### Finding the right strain along [0001] under uniaxial stress for a target volume per atom of Li5AuCl6 (R3)

The question here: at what strain along [0001] under uniaxial stress does the volume per atom of Li5AuCl6 (R3) reach 21.815 Å³, within 0.010 Å³? We answer it with PET-OMat-S calculations in UPET 0.3.1. In this set of calculations, runs are possible at -1.2, 0, +1.2 and +2.4 % and nowhere in between.

Starting at 0 %, we obtain 21.886 Å³. So far the result is too high. We know that stretching a crystal usually gives it more volume. That points us to -1.2 %, and this run gives 21.813 Å³.

That is within the tolerance, so the search ends here after two runs. Between the runs, interpolation suggests 21.815 Å³ is reached precisely at about -1.17 %.